Task: search 12 films with (010) faces for an electron affinity of 3.648 eV within 0.080 eV, running r2SCAN+D3(BJ) in VASP for one candidate at a time. Before these calculations, the crystal structures were relaxed with r2SCAN. From earlier calculations, the candidates have the following values of band gap.

| candidate | crystal structure | film | band gap (eV) |
|---|---|---|---|
| NaHO(010) | P2_1/m | 8.4 Å | 3.3 |
| AlIn2Sb2As(010) | Imm2 | 19.8 Å | 0.7 |
| Al3GaIn2As3P3(010) | Cm | 18.2 Å | 1.5 |
| GaIn2SbAs2(010) | Imm2 | 12.9 Å | 0.8 |
| Al5SbAs3P(010) | Cm | 8.1 Å | 1.5 |
| CaCl2(010) | Pnnm | 13.0 Å | 5.9 |
| Ga3AlN4(010) | Cm | 7.9 Å | 2.3 |
| Na3BiO4(010) | P2/c | 13.4 Å | 1.5 |
| SiGe3(010) | Imm2 | 6.5 Å, H-capped | 1.1 |
| BiSeI(010) | Pnma | 4.2 Å | 2.4 |
| Al3SbPN(010) | Cm | 5.4 Å | 0.7 |
| AlIn2P3(010) | Cc | 10.5 Å | 1.9 |

Earlier results for films with (010) faces show band gap and electron affinity mostly moving in opposite directions: a larger band gap, a smaller electron affinity. The next candidate is chosen accordingly.

The search begins with Al3GaIn2As3P3(010), giving 4.035 eV.

Too high, so the next pick has a larger band gap: Ga3AlN4(010), 2.3 eV, giving 3.616 eV.

Its value matches 3.648 eV within the tolerance, so this is the crystal looked for.